The target is a formation energy of −1.33 eV/atom, within 0.09 eV/atom. The candidates are 15 crystals that contain bismuth. Each is calculated in turn with PBE in CP2K.

The mean nearest-neighbour distances below are taken from earlier calculations, one per candidate.

\begin{tabular}{lrr}
\hline
candidate & structure & mean nearest-neighbour distance (Å) \\
\hline
InBi & P4/nmm & 3.195 \\
Cs4TaBiCl12 & P-3m1 & 2.771 \\
YBi & rock salt & 3.178 \\
LiBiSe2 & P4mm & 2.707 \\
NaBiSeS & R3m & 2.914 \\
Sr2VBiO6 & I4/m & 2.093 \\
Sc3BiSe2O4 & Amm2 & 2.311 \\
Al2BiSb & P-4m2 & 2.736 \\
NaBiS2 & R-3m & 2.882 \\
SnBi2S3 & Immm & 2.949 \\
AlGaBi2 & P4/mmm & 3.260 \\
GaBiO3 & I4/mcm & 2.100 \\
CaBi2 & Cmcm & 3.314 \\
Zr2Co2BiSb & R3m & 2.635 \\
In2Bi & P6/mmm & 3.272 \\
\hline
\end{tabular}

Earlier results for crystals that contain bismuth show a pattern. Those with a larger mean nearest-neighbour distance mostly have a higher formation energy. This guides the choice.

The first calculation is for Zr2Co2BiSb. It yields −0.52 eV/atom.

Too high. The next candidate needs a smaller mean nearest-neighbour distance. We take GaBiO3, at 2.100 Å. The result is −1.28 eV/atom.

This crystal fits. The search is complete after two runs.